# Screening crystals that contain chromium by maximum zone-centre phonon frequency without LO shift

To find a maximum zone-centre phonon frequency without LO shift of 415 cm⁻¹, within 20 cm⁻¹, among 9 crystals that contain chromium, we evaluate the candidates one at a time with PET-OMat-S in UPET 0.3.1.

The table below collects the volume per atom of every candidate, taken from earlier calculations.

\begin{tabular}{lrr}
\hline
candidate & structure & volume per atom (Å³) \\
\hline
Ta5CrC3N3 & Imm2 & 11.489 \\
NbCrW2P2 & P4mm & 14.529 \\
TaNb2Cr3C6 & P-6 & 10.905 \\
TaCrN2 & P3m1 & 11.969 \\
TiTa2CrN4 & P3m1 & 12.360 \\
CrCoO3 & R32 & 9.427 \\
MnCr2Co & P3m1 & 11.153 \\
ZnCr4CoO8 & F-43m & 10.906 \\
CaCr4CoO8 & F-43m & 11.609 \\
\hline
\end{tabular}

The choice follows a trend from earlier results for crystals that contain chromium: those with a larger volume per atom mostly have a lower maximum zone-centre phonon frequency without LO shift.

First in line is CaCr4CoO8, with a calculated maximum zone-centre phonon frequency without LO shift of 686 cm⁻¹. That is too high, so the next candidate has a larger volume per atom: NbCrW2P2, at 14.529 Å³. It gives 350 cm⁻¹. To raise the result, the next candidate is TiTa2CrN4, whose volume per atom of 12.360 Å³ is smaller. It gives 602 cm⁻¹. The search finds no crystal that meets the target. Its rule and the data collected so far limit the volume per atom of the wanted crystal to the range from 12.360 Å³ to 14.529 Å³, but the list of untried candidates contains none in that range. NbCrW2P2 gives the nearest value, 350 cm⁻¹.